A target maximum zone-centre phonon frequency without LO shift among crystals that contain scandium

One candidate at a time, the maximum zone-centre phonon frequency without LO shift of 11 crystals that contain scandium is calculated with SevenNet-l3i5 in SevenNet 0.13.0 until one comes to 590.2 cm⁻¹ within 20.0 cm⁻¹. Known values of mean atomic mass for all candidates are as follows.

```
candidate           mean atomic mass (u)
ScFeCo (Imma)                         53
YScInN3 (Imm2)                        48
Sc2Zn4CoPb4 (Pmm2)                   113
Sc5Al2As7 (C2/m)                      57
Rb6ScAlO6 (Cm)                        49
LuY2ScO6 (P-6m2)                      49
Sc2GaInSe6 (P-3m1)                    75
Y2Sc5GaN8 (P4/mmm)                    37
Sc2Al2InN5 (C2/m)                     33
ScTaPb2O6 (Pmm2)                      74
Y6ScAlN8 (C2/m)                       45
```

Among crystals that contain scandium, a higher mean atomic mass has mostly gone with a lower maximum zone-centre phonon frequency without LO shift in earlier results. The choice follows this. A first calculation, for Y2Sc5GaN8, gives 634.7 cm⁻¹. Above target. Next is Y6ScAlN8, whose mean atomic mass is higher, at 45 u. It returns 586.0 cm⁻¹. At 586.0 cm⁻¹, Y6ScAlN8 reaches the target of 590.2 cm⁻¹ after two runs.